# Density of crystals of space group Im-3m: search for a target value

Among 10 crystals of space group Im-3m, one with a density of 13.669 g/cm³, to within 0.200 g/cm³, is sought. Each candidate is calculated in turn with PBEsol in VASP.

For each candidate, the mean atomic mass is known in advance:

```
candidate	mean atomic mass (u)
LaSc3Al4O12	28.7
FeMo7	90.9
Ti4Al3Ru	46.7
Hg4Pt	199.5
Ba4Zr3HfO12	59.7
Ba4HfNb3O12	59.9
MnAl4	32.6
TeSe3	91.1
RuMo7	96.6
TiMo7	89.9
```

Earlier results for crystals of space group Im-3m show that those with a higher mean atomic mass mostly have a higher density. This trend guided the choice of candidates. First, Ba4Zr3HfO12 is calculated: 6.776 g/cm³. Too low, so the search moves to a higher mean atomic mass. Hg4Pt, with 199.5 u, gives 13.600 g/cm³. This is the crystal sought. The search took two runs.